For GaN (zinc blende), the biaxial strain in the (001) plane giving a mean nearest-neighbour distance of 1.9402 Å within 0.0010 Å is sought by calculation (PBEsol, VASP). Runs can be set up at -2.4, -1.2, 0, +1.2 and +2.4 %. Intermediate settings are not possible.

First run at 0 %: 1.9470 Å. The value is too high. Stretching a crystal usually moves its atoms apart, so the search moves to -1.2 %, which gives 1.9399 Å. That meets the target 1.9402 Å within tolerance. Search stopped after two runs. By interpolation between the runs, the exact value 1.9402 Å corresponds to about -1.15 %.